## A target minimum direct gap among crystals that contain tungsten

Calculations with SCAN in GPAW 26.7.0 search 12 crystals that contain tungsten for a minimum direct gap of 1.22 eV, within 0.04 eV. One candidate is calculated at a time. The geometries come from an earlier relaxation with rev-vdW-DF2.

The mean atomic mass of each candidate is already known. It is listed below.

| candidate | mean atomic mass (u) |
|---|---|
| WMo3Te6Se2 (P3m1) | 116.3 |
| WMo3Te8 (P-6m2) | 124.4 |
| WS2 (R3m) | 82.7 |
| WMoTeS3 (P3m1) | 83.9 |
| WMoTe4 (P-6m2) | 131.7 |
| WMoO6 (Amm2) | 47.0 |
| WS2 (P6_3/mmc) | 82.7 |
| WMoTe2S2 (P3m1) | 99.9 |
| WSe2 (P6_3/mmc) | 113.9 |
| W3MoTe4Se4 (P3m1) | 122.8 |
| WMoTeSe3 (P3m1) | 107.4 |
| WMoTe2Se2 (P3m1) | 115.5 |

The search was guided by earlier results for crystals that contain tungsten. In these, the minimum direct gap is mostly smaller where the mean atomic mass is higher. The search begins with WSe2, which gives 1.57 eV. The value is too high. The search moves to a higher mean atomic mass. WMoTe4, with 131.7 u, gives 1.01 eV. By a linear estimate, the target lies at a mean atomic mass of about 125.0 u. The nearest candidate left is WMo3Te8 (124.4 u). It gives 1.04 eV. The result is below the target. So the next candidate has a lower mean atomic mass: WMoTe2Se2, at 115.5 u. It gives 1.20 eV. The crystal meets the condition. The search took four runs.